Our task is to find the pressure at which GaB3N4 (Imm2) has a volume per atom of 9.297 Å³, within 0.070 Å³. Calculations with rev-vdW-DF2, run in VASP, will answer it. Only the settings 0, 2, 4, 6 and 8 GPa are open to calculation, and no values in between can be tried.

At 2 GPa, the starting point, the result is 9.946 Å³. So far the value is too high. Physics gives a clear hint here: pressure lowers the volume per atom. Following that hint, we move to 6 GPa and obtain 9.305 Å³. This is within the tolerance, and the search ends here after two runs.